A sequence of runs with LDA in VASP is carried out to identify the thickness of a film with (10-10) faces at which the band gap of GaAs (wurtzite) equals 1.055 eV within 0.030 eV. The settings considered here are restricted to 3.4, 6.9, 10.3 and 13.7 Å.

The first run, at 3.4 Å, yields 1.740 eV. The first calculation used the setting at one end of the range and gave a value above the target. The search was accordingly restricted to the remaining side, where 6.9 Å yielded 1.036 eV. The target is thus reached within the tolerance, and the search was completed after two runs.